Target: a band gap of 0.760 eV ± 0.100 eV. Candidates: 13 crystals that contain sulfur. Method: mBJ, VASP, one candidate per run. Structural relaxation preceded these calculations and was done with r2SCAN. Below is the known mean atomic mass of every candidate.

```
candidate     structure  mean atomic mass (u)
Sn4Te3S           Pm-3m                 111.2
Cu2HgSiS4        Pmn2_1                  60.5
Hg8Te6SeS          Pmm2                 155.1
In2TeS4            I4/m                  69.4
Sc2GaInS6         P-6m2                  46.7
ZnHg3SeS3            Pm                 105.3
Mg2GaAgSe2S2     Pmn2_1                  56.0
Ge2Sb2Te3S2          Cm                  92.9
Na3SbSeS3           R3m                  45.7
ZrSnPb2S6            Cm                  81.7
AlAuS2             R-3m                  72.0
SiGeSe2S2            C2                  53.8
HfZnAu2S4         I-42m                  95.8
```

The choice is guided by earlier results for crystals that contain sulfur: in most of them, a higher mean atomic mass is accompanied by a smaller band gap. Candidate 1: Mg2GaAgSe2S2. Result: 2.975 eV. Too high. Moving to a higher mean atomic mass, the search takes Sn4Te3S, whose mean atomic mass is 111.2 u, and obtains 0.000 eV. Estimate (straight line through the last two results): mean atomic mass about 97.1 u. Nearest remaining: HfZnAu2S4 (95.8 u). Result: 1.703 eV. A straight line through the last two results puts the target at a mean atomic mass of about 104.3 u. Of the remaining candidates, ZnHg3SeS3 (105.3 u) comes nearest, and it gives 1.076 eV. Search concluded without a match. On the results so far and the selection rule, the sought crystal should have a mean atomic mass between 105.3 u and 111.2 u, yet none of the remaining candidates falls within that interval. The closest value obtained was that of ZnHg3SeS3, at 1.076 eV.